## Adjustment of the density of Si7GeSn4 (Cm) by variation of strain along [010] under uniaxial stress

Calculations with r2SCAN in VASP were used to establish at which strain along [010] under uniaxial stress the density of Si7GeSn4 (Cm) comes to 4.125 g/cm³, with a tolerance of 0.005 g/cm³. No settings other than -2, -1, 0, +1 and +2 % are accessible in the calculations.

The first run, at 0 %, gave 4.139 g/cm³. It is known that stretching a crystal usually lowers its density. Because the current value is too high, +2 % was chosen next, and it yielded 4.094 g/cm³. From a straight line through the last two points, the target is expected at approximately +0.6 %, so the nearest available setting, +1 %, was used next, giving 4.116 g/cm³. It was found that 4.125 g/cm³ falls between the results for 0 % and +1 %, which are neighbouring settings, while neither result is within the tolerance. The search was therefore ended without a match. +1 % is the closest, at 4.116 g/cm³. A linear estimate places the target at about +0.6 %.